Question: at which biaxial strain in the (110) plane does the Fermi velocity of AlFe (CsCl type) reach 3.24 ×10⁵ m/s, within 0.01 ×10⁵ m/s? Calculations with PBEsol in Quantum ESPRESSO are used to answer it. Only the following settings can be checked: -2, -1, 0, +1 and +2 %.

Starting at 0 % yields 3.21 ×10⁵ m/s.

A second point is needed to find the direction, as the value is too low. At −1 % it is 3.26 ×10⁵ m/s.

Result of the search: no setting found. The target, 3.24 ×10⁵ m/s, falls between the values for the neighbouring settings −1 % and 0 %, and neither is close enough. −1 % is nearer, at 3.26 ×10⁵ m/s. Interpolating linearly, the target would be reached at about −0.6 %.